Calculations with PBE in VASP 6.6.1 were used to find the strain along [11-20] under uniaxial stress giving MnZn5O6 (P3m1) a volume per atom of 12.673 Å³, within 0.007 Å³. No runs were possible between or beyond the listed settings, which were -1.5, 0, +1.5 and +3 %.

The first run, at 0 %, gave 12.621 Å³. The result up to this point was too low, and stretching a crystal usually gives it more volume. The search therefore went on with +3 %, which gave 12.712 Å³.

From the last two runs, a linear estimate pointed to about +1.7 %. At +1.5 %, the nearest setting available, the result was 12.671 Å³. With this the target was reached within the tolerance. The search took three runs in total.

The table below records every run in the order in which it was carried out.

| strain (%) | volume per atom (Å³) |
|---|---|
| 0 | 12.621 |
| 3 | 12.712 |
| 1.5 | 12.671 |